At which biaxial strain in the (110) plane does the mean nearest-neighbour distance of CdO (zinc blende) reach 2.169 Å, within 0.001 Å? We answer this with LDA calculations in CP2K 2026.2. Only the settings -2, -1, 0, +1 and +2 % are available for runs.

At 0 %, the first calculation yields 2.175 Å.

The value so far is too high. Since stretching a crystal usually moves its atoms apart, the next run uses -1 %. It gives 2.170 Å. The value is close enough to the target, so the search ends after two runs.